**Finding the biaxial strain in the (0001) plane at which MgS (wurtzite) reaches a given band gap**

To find the biaxial strain in the (0001) plane that gives MgS (wurtzite) a band gap of 6.17 eV within 0.02 eV, I ran GLLB-SC calculations in GPAW 26.7.0. Before these calculations, the structures were relaxed with PBEsol, a different method. The available settings for runs are -1.6, -0.8, 0, +0.8 and +1.6 %, and no others.

Starting at 0 % gives 6.30 eV.

Too high. One point does not tell which way to move, so the next run is at +1.6 % and gives 6.02 eV.

A straight line through the last two runs reaches the target at about +0.74 %. The nearest available setting is +0.8 %, which gives 6.16 eV.

This lies within the tolerance of the target, which ends the search.